Among 15 crystals that contain lead, I searched for one with a formation energy within 0.100 eV/atom of -1.664 eV/atom, calculating the candidates one at a time with MACE-MPA-0 in MACE. For each candidate, the volume per atom is already known from earlier calculations. I collect these values in the following table.

```
candidate      structure  volume per atom (Å³)
Cd2Pb3Te4Se         R-3m                 31.57
ZrHfNbPb3O9         P3m1                 14.79
La2GePbO6         P4/mmm                 14.89
ZnIn2PbO6          P-6m2                 13.72
SrHf2PbO6       P4_2/mcm                 14.07
Pb4TeSeS2            R3m                 29.94
LaIrPb2O6            R-3                 15.51
PbSe            P6_3/mmc                 37.04
Ba2SrTi4PbO12         Cm                 13.08
SiGePb2O8           Pmmm                 11.98
Ba2PbP2            P-4m2                 33.87
Li2MgPb         P6_3/mmc                 22.72
Ag2GePbTe4          Ama2                 31.97
Pb2SO               R-3m                 22.23
Sr2TiPbO6           I4/m                 13.71
```

For crystals that contain lead, earlier results indicate that a larger volume per atom mostly goes with a higher formation energy, and I chose the candidates with this in mind.

A first run for Pb4TeSeS2 gives -0.511 eV/atom. Since the result is too high, the next candidate has a smaller volume per atom. I chose Pb2SO (22.23 Å³), which gives -0.736 eV/atom. That is too high, so I turned next to a crystal with a smaller volume per atom: SrHf2PbO6, whose volume per atom is 14.07 Å³. It gives -3.137 eV/atom. The result lies below the target, so the next candidate was LaIrPb2O6, with a larger volume per atom of 15.51 Å³. Its result is -1.707 eV/atom. This crystal is the one I was looking for.